Screening crystals that contain hafnium by formation energy

Among 16 crystals that contain hafnium, one with a formation energy of −0.480 eV/atom (tolerance 0.100 eV/atom) is sought. Each candidate is calculated separately, PBEsol in VASP. Known mean nearest-neighbour distances of the candidates, from earlier calculations:

| candidate | mean nearest-neighbour distance (Å) |
|---|---|
| HfTa3Si4 (Pmm2) | 2.67 |
| Hf2CN4 (P-3m1) | 1.71 |
| ZrHfTiO6 (P3m1) | 2.10 |
| Hf7NbN8 (C2/m) | 2.22 |
| SrHfO3 (Pnma) | 2.16 |
| Hf3VN4 (P4/mmm) | 2.15 |
| HfNiSi4 (R-3m) | 2.37 |
| HfNb4VN6 (P3m1) | 2.17 |
| HfTaO4 (P2_1/c) | 2.03 |
| LaYHf2O7 (Imma) | 2.12 |
| HfSnO4 (Pmmn) | 2.04 |
| Zr2HfVSe8 (Amm2) | 2.53 |
| HfNiGe (half-Heusler) | 2.50 |
| Hf2TiNbO8 (P1) | 2.03 |
| Hf2NbFeO8 (Cmm2) | 2.00 |
| HfW2Si6 (C2/m) | 2.62 |

In earlier results for crystals that contain hafnium, mean nearest-neighbour distance and formation energy mostly rise together: a larger mean nearest-neighbour distance goes with a higher formation energy. The next candidate is chosen on that basis.

HfNiGe is calculated first and gives −0.805 eV/atom. Below target. Next is Zr2HfVSe8, with a larger mean nearest-neighbour distance of 2.53 Å: −0.993 eV/atom. The rule of thumb fails for Zr2HfVSe8: its result moved away from the target. So mean nearest-neighbour distance is not the only factor. The search goes on. To bring the value up, HfW2Si6 is chosen for its larger mean nearest-neighbour distance (2.62 Å). Result: −0.445 eV/atom. The result is close enough to −0.480 eV/atom, and the search ends with this crystal.